### Which of the films that contain arsenic has the required electron affinity

Among 10 films that contain arsenic, we seek one whose electron affinity is 4.7 eV, to within 0.1 eV. Each candidate is calculated in turn with HSE06@PBE, using GPAW 26.7.0. The crystal structures used here had previously been relaxed with r2SCAN. We begin from the values of band gap found in earlier calculations, which are given for each candidate in the table.

| candidate | crystal structure | film | band gap (eV) |
|---|---|---|---|
| Al4SbAs3(010) | Cm | 6.2 Å | 0.861 |
| Tl3AsSe3(11-20) | R3m | 4.9 Å | 2.402 |
| GaIn2AsP2(010) | Imm2 | 6.1 Å | 1.090 |
| BeSiAs2(110) | I-42d | 3.8 Å | 1.983 |
| Ga5As4P(100) | Imm2 | 7.9 Å | 1.702 |
| AlGa2As2P(010) | Cm | 7.9 Å | 1.832 |
| Al4GaSb4As(010) | Cm | 4.3 Å | 2.056 |
| Al2GaAs2P(010) | Imm2 | 5.9 Å | 1.173 |
| Ga6Sb2AsP3(100) | C2 | 12.3 Å | 1.431 |
| GaAlAs2(11-20) | R3m | 10.1 Å | 1.427 |

Earlier results for films that contain arsenic show that those with a larger band gap mostly have a smaller electron affinity. This guides the choice of the next candidate. The first calculation, for Al4GaSb4As(010), yields an electron affinity of 3.5 eV. Too low a value calls for a smaller band gap. The next candidate is Al2GaAs2P(010), at 1.173 eV, and it yields 4.6 eV. The result matches the target of 4.7 eV within the tolerance, so this is the crystal we were looking for.